## Target minimum direct gap within crystals of space group Fm-3m that contain bromine

Candidates are calculated one after another until one has a minimum direct gap of 3.363 eV, within 0.100 eV. The pool holds 10 crystals of space group Fm-3m that contain bromine. The method is PBEsol in VASP.

Earlier calculations provide the mean nearest-neighbour distance for all candidates. The table gives them.

```
candidate   mean nearest-neighbour distance (Å)
Rb2SnBr6                                   2.87
K3LaBr6                                    3.16
K2SeBr6                                    2.81
Cs2YInBr6                                  3.07
Cs3BiBr6                                   3.18
Ba2LiBrO6                                  2.06
Cs2CdPbBr6                                 3.01
Cs3ScBr6                                   3.01
K2AlTlBr6                                  2.84
Ag2SeBr6                                   2.74
```

This search draws on earlier results for crystals of space group Fm-3m that contain bromine. In those, the minimum direct gap was mostly larger when the mean nearest-neighbour distance was larger. The next candidate is chosen accordingly.

Candidate one is K2AlTlBr6. The calculated value is 3.069 eV. This is below the target. The next candidate should have a larger mean nearest-neighbour distance. The choice is Rb2SnBr6 (2.87 Å), which gives 1.117 eV. The result for Rb2SnBr6 moved away from the target. This runs against the rule of thumb. So the mean nearest-neighbour distance is not all that counts. The search goes on. A result that is too low calls for a larger mean nearest-neighbour distance. The candidate Cs3BiBr6 has 3.18 Å. It yields 3.345 eV. This crystal meets the target of 3.363 eV. The search ends here.